## Share of Al replaced by Ge needed for a given density of states near the Fermi level in Al4CoCu2Ir (P4mm)

At what share of Al replaced by Ge is the density of states near the Fermi level of Al4CoCu2Ir (P4mm) equal to 0.38 states/eV per atom, within 0.01 states/eV per atom? PBEsol calculations in VASP 6.6.1 give the answer. Calculations can be done at 0, 6.25, 12.5 and 25 % and at no other setting.

A run at 0 % yields 0.31 states/eV per atom.

Starting at the extreme setting left a value that is too low. Every remaining setting lies on one side. The next run uses 12.5 % and gives 0.38 states/eV per atom. This is within the tolerance of the target, so the search ends.